This search looks among 11 crystals that contain lead for one whose volume per atom is 16.98 Å³ within 0.50 Å³, calculating candidates one by one with GFN1-xTB in tblite.

For each candidate, the mean atomic mass is already available, as shown in the following table.

| candidate | structure | mean atomic mass (u) |
|---|---|---|
| Ge4Sn5Pb | R3m | 109.13 |
| Si2PbN4 | R3m | 45.63 |
| Si4Ge5Pb | I-4m2 | 68.27 |
| Si2PbN4 | I-42d | 45.63 |
| Si4PbC5 | I-4 | 37.96 |
| Si6GePb2C7 | P3m1 | 46.23 |
| Si2Ge2PbC5 | R3m | 46.87 |
| Si6PbC | R3m | 48.47 |
| Si6SnPb | P-42m | 61.80 |
| Si8GeSn2Pb | Cm | 61.83 |
| Ge9Pb | R3m | 86.09 |

The choice of candidates was guided by earlier results for crystals that contain lead, in which a higher mean atomic mass mostly came with a larger volume per atom.

The search starts with Si6SnPb, for which the volume per atom is 25.19 Å³.

With the result too high, the search moves to Si4PbC5, whose mean atomic mass of 37.96 u is lower, and obtains 12.15 Å³.

From the last two results, a linear estimate suggests a mean atomic mass of about 46.79 u. Among the remaining crystals, Si2Ge2PbC5 (46.87 u) lies nearest and gives 12.76 Å³.

The value falls short of the target, so the next candidate has a higher mean atomic mass. This is Si6PbC, with 48.47 u, and it gives 20.66 Å³.

After four runs, no untried candidate remains with a mean atomic mass between 46.87 u and 48.47 u, which is the interval where the results and the guiding rule place the wanted crystal. Of the crystals computed, Si6PbC came closest, with 20.66 Å³.